## Tuning the band gap of Si (P6_3/mmc) through the thickness of a hydrogen-capped film with (10-11) faces

To find the thickness of a hydrogen-capped film with (10-11) faces at which Si (P6_3/mmc) attains a band gap of 0.887 eV, within 0.050 eV, we performed a series of r2SCAN calculations with the unnamed code. Since runs are possible only at 4.4, 7.3, 10.3 and 13.2 Å, the answer is restricted to these values.

The search started from 4.4 Å, which gives a value of 1.972 eV.

With the first run at the edge of the range giving too high a value, the search could continue in one direction only, and the run at 10.3 Å then gave 1.049 eV.

The direction of the last step was correct, but its size was insufficient. A run further along, at 13.2 Å, gives 0.921 eV.

This value lies within the tolerance, so the search was complete after three runs.